**Reaching a target strain normal to the plane for IrMoO5 (Amm2) by varying the biaxial strain in the (001) plane**

To find the biaxial strain in the (001) plane for which the strain normal to the plane of IrMoO5 (Amm2) equals 0.7 % within 0.1 %, we run a series of MACE-MPA-0 calculations in MACE. We can run calculations at -2.4, -1.2, +1.2 and +2.4 %, and at no other settings.

At +2.4 %, the starting point, the result is -1.0 %.

So far the value is too low. Since a crystal that is stretched in a plane usually gets thinner across it, the next run moves to the side that this points to, with -1.2 %, and gives 0.7 %.

Since this lies within the tolerance, no further runs are needed.